## Selecting from crystals of four elements by effective electron mass

Which of 11 crystals of four elements has an effective electron mass of 0.165 mₑ, within 0.010 mₑ? The effective electron mass is calculated with LDA in VASP 6.6.1, one candidate at a time.

For each candidate, the band gap is already known from previous calculations. The table lists these values.

```
candidate,structure,band gap (eV)
ScAlGa2O6,Cm,3.450
TaNbGa2O8,I-4m2,3.276
MgZn3CdS5,R3m,1.631
Zn3CdTe2Se2,Pm,0.563
SiGeSn2O8,C2/m,1.688
YSc2InN4,P4/mmm,0.441
YInAg2Se4,I-4,0.943
ScAlGa2O6,R3,3.935
Zn3BeCd4Se8,Pm,0.842
Mg2HgSeS2,Cm,1.508
HfGeSn2O8,Cmm2,1.999
```

For crystals of four elements, earlier results show that the effective electron mass is mostly larger where the band gap is larger. This helps in choosing which candidate to try. The first candidate is ScAlGa2O6 (R3). Its effective electron mass comes out as 0.395 mₑ. That is too high, so the next candidate has a smaller band gap: TaNbGa2O8, with 3.276 eV. It gives 1.351 mₑ. The result for TaNbGa2O8 moved away from the target, against the rule of thumb. So the band gap is not all that counts. The search goes on. Since the value is too high, YSc2InN4 is chosen next for its smaller band gap, 0.441 eV. It gives 0.162 mₑ. This crystal is the one that was looked for, and the search ends after three runs.